Searching crystals of space group P-6m2 for a target density

Below, 11 crystals of space group P-6m2 are examined one at a time until one has a density within 0.200 g/cm³ of 8.247 g/cm³. Each density is calculated with r2SCAN in the unnamed plane-wave code.

Each candidate's mean atomic mass is known in advance and appears in the table below.

| candidate | mean atomic mass (u) |
|---|---|
| CdSiN2 | 42 |
| Pd4SiGe | 88 |
| LuTaS2 | 105 |
| Cr3Fe3Sn2 | 70 |
| Zr3MoN4 | 53 |
| NbW2C3 | 83 |
| ZrVC2 | 42 |
| LaAlGa | 79 |
| TaWMoP3 | 92 |
| SrTiN2 | 41 |
| KCdCO3F | 33 |

Among crystals of space group P-6m2, a higher mean atomic mass has mostly gone with a higher density in earlier results. We use this to pick the next candidate.

1. The first candidate is Pd4SiGe, whose density comes out at 10.031 g/cm³.
2. The value is too high, which points to a lower mean atomic mass. The next choice, Cr3Fe3Sn2 at 70 u, yields 8.174 g/cm³.

The search therefore ends with this crystal.